For Mg4SiGeO8 (P3m1), the question was which biaxial strain in the (0001) plane would bring the mean nearest-neighbour distance to 1.779 Å, within 0.001 Å. Runs with rigid-ion Morse in LAMMPS were made to settle it. Runs could be carried out only at -1.5, 0, +1.5 and +3 %, so the search was restricted to these settings.

A first run was made at −1.5 %. It gave 1.774 Å.

At this stage the value was too low. It is known that stretching a crystal usually moves its atoms apart. The search therefore continued with 0 %, and the result was 1.779 Å. This fell within the tolerance, so the search was complete after two runs.